Search among crystals of space group Cmcm for a given band gap

Target: a band gap of 3.358 eV, within 0.200 eV. Candidates: 12 crystals of space group Cmcm. Method: r2SCAN in GPAW 26.7.0, one candidate at a time.

Earlier calculations provide the formation energy for all candidates, as listed here.

```
candidate,formation energy (eV/atom)
Cu2O,-0.36
CsAuO,-0.88
CaRuO3,-2.00
MgTi2O5,-3.26
Al2In,0.17
Re3B,-0.23
K2AgP,-0.45
MgAl2,0.02
NaAlF4,-3.58
SrHfO3,-3.64
Ge3Pb,0.13
CuI,-0.03
```

In earlier results for crystals of space group Cmcm, the formation energy and the band gap mostly move in opposite directions. A higher formation energy points to a smaller band gap. This guides the search.

First candidate: CaRuO3. Result: 0.000 eV. This is too low. So a crystal with a lower formation energy is next: SrHfO3, with -3.64 eV/atom. It gives 4.578 eV. A straight line through the last two results puts the target at a formation energy of about -3.20 eV/atom. Among those left, MgTi2O5 comes nearest (-3.26 eV/atom). It gives 3.249 eV. This is the crystal the search looked for.